At which biaxial strain in the (001) plane does the density of LaNiCu4 (Cmmm) reach 8.762 g/cm³, within 0.020 g/cm³? This question is answered by calculations with PBEsol in VASP 6.6.1. Only the settings -3, -2, -1 and 0 % can be used in the calculations.

Starting at 0 %, the value comes out as 8.455 g/cm³. Because the current value is too low and stretching a crystal usually lowers its density, the setting is moved accordingly. The run at −1 % gives 8.553 g/cm³. The last two runs suggest, by a linear estimate, a setting of about −3.1 %. The closest one available is −3 %, and it yields 8.764 g/cm³. This result lies within the tolerance of the target, and the search ends here.

The following table records each of the preceding runs, arranged in the order in which they were made.

\begin{tabular}{lr}
\hline
strain (\%) & density (g/cm³) \\
\hline
0 & 8.455 \\
-1 & 8.553 \\
-3 & 8.764 \\
\hline
\end{tabular}